Which of these 8 crystals of three elements has a volume per atom of 19.141 Å³, within 0.400 Å³? Each candidate is calculated in turn, with LDA in VASP 6.6.1. Known beforehand: the mean atomic mass of every candidate.

```json
[
  {"candidate": "LiCu2Sn (P6_3/mmc)", "mean atomic mass (u)": 63.19},
  {"candidate": "Fe2CO (R-3m)", "mean atomic mass (u)": 34.92},
  {"candidate": "Y3In5N8 (Cmm2)", "mean atomic mass (u)": 59.55},
  {"candidate": "Li2AgSn (Heusler)", "mean atomic mass (u)": 60.12},
  {"candidate": "Sc4ZnPt (C2/m)", "mean atomic mass (u)": 73.38},
  {"candidate": "Pt3PbS4 (Pmmm)", "mean atomic mass (u)": 115.09},
  {"candidate": "B4PN3 (P3m1)", "mean atomic mass (u)": 14.53},
  {"candidate": "TiTaSi4 (Pmma)", "mean atomic mass (u)": 56.86}
]
```

The choice rests on earlier results for crystals of three elements. In these, the mean atomic mass and the volume per atom mostly rise together. Start with LiCu2Sn. Result: 14.245 Å³. The value falls short. The choice moves to a higher mean atomic mass: Sc4ZnPt, at 73.38 u. It gives 19.291 Å³. This crystal matches the target 19.141 Å³. The search stops after two runs.